Selecting one of the crystals that contain beryllium by its minimum direct gap

In this exercise, the minimum direct gap of 11 crystals that contain beryllium is calculated candidate by candidate with PBE in SIESTA, until one is found at 1.368 eV within 0.100 eV. The crystal structures used here had previously been relaxed with PBEsol.

The known values of the mean atomic mass for the candidates are given in the following table.

```
candidate,structure,mean atomic mass (u)
BeCd3O4,P3m1,51
Be3CdSe2S2,R3m,45
Zn3BeO4,P3m1,34
ZnBeCd4Te4Se2,P3m1,99
ZnBe2CdO4,Pm,32
MgBe3Se2S2,R3m,34
LiBeAs,P4/nmm,30
ZnBe3O4,Amm2,20
ZnBe3Se2S2,R3m,39
Be3HgSe2S2,R3m,56
Mg3BeO4,P3m1,18
```

Since earlier results for crystals that contain beryllium show that a higher mean atomic mass mostly accompanies a smaller minimum direct gap, we let the mean atomic mass guide the choice.

The first calculation, for MgBe3Se2S2, yields a minimum direct gap of 2.770 eV.

As the result is too high, we proceed to Be3HgSe2S2, whose mean atomic mass of 56 u is higher. The calculation gives 0.563 eV.

This is too low, so a crystal with a lower mean atomic mass is taken next: Be3CdSe2S2, with a mean atomic mass of 45 u. It gives 1.366 eV.

This meets the requirement, and the search is complete after three runs.